To find the biaxial strain in the (0001) plane at which Al2PN (R3m) attains a mean nearest-neighbour distance of 2.017 Å, within 0.002 Å, we performed a series of TPSS calculations with VASP. Since runs are possible only at -2.4, -1.2, 0, +1.2 and +2.4 %, the answer is restricted to these values.

Starting at 0 %, we obtain 2.033 Å.

It is known that stretching a crystal usually moves its atoms apart. As the current result was too high, this pointed to −1.2 % as the next setting, and the run there gave 2.026 Å.

A straight line through the last two results reaches the target at about −2.7 %. The nearest available setting is −2.4 %, which gives 2.018 Å.

This value lies within the tolerance, so the search was complete after three runs.